9 crystals that contain nitrogen are candidates. Goal: density 5.407 g/cm³ within 0.300 g/cm³. The density of each is computed in turn with SevenNet-l3i5 in SevenNet. Known mean atomic mass for all candidates:

```
candidate   structure  mean atomic mass (u)
TaW2MoCN3        P3m1                  87.3
HfTi2V2N5         R3m                  44.6
HfNbCN         P2_1/m                  74.4
NbAlN2            P-6                  37.0
ZrTi2Nb3N6       P3m1                  45.8
VWCN             P3m1                  65.2
Hf3N2            R-3m                 112.7
Ga3AlN4            Cm                  36.5
Cu3N           P6_322                  51.2
```

Earlier results for crystals that contain nitrogen show that those with a higher mean atomic mass mostly have a higher density. This guides the choice of candidates.

Candidate 1, TaW2MoCN3: density 13.782 g/cm³.

Above target. Ga3AlN4, whose mean atomic mass is lower at 36.5 u, gives 5.298 g/cm³.

This crystal is the one sought. Search complete.